We seek the biaxial strain in the (0001) plane at which the Fermi velocity of AlWN2 (P3m1) comes to 2.35 ×10⁵ m/s, within 0.01 ×10⁵ m/s. Each run is a calculation with PBE in VASP 6.6.1. The available runs are limited to -1.5, 0, +1.5 and +3 %.

The first run, at +3 %, gives 2.25 ×10⁵ m/s. The opening run sat at one end of the range of settings. Its value is too low. This leaves only the settings on one side. The search continues with 0 %, which yields 2.37 ×10⁵ m/s.

The target lies between the results at 0 % and +3 %. The next run is therefore at +1.5 %, between the two, and gives 2.32 ×10⁵ m/s. Between the neighbouring settings 0 % and +1.5 %, the result passes the target of 2.35 ×10⁵ m/s. Neither setting comes within the tolerance. The closest value belongs to 0 % and is 2.37 ×10⁵ m/s. An estimate by straight-line interpolation gives about +0.6 % for the target.

The following table gathers the runs just described. Their order is the order of execution.

| strain (%) | mean Fermi velocity (×10⁵ m/s) |
|---|---|
| 3 | 2.25 |
| 0 | 2.37 |
| 1.5 | 2.32 |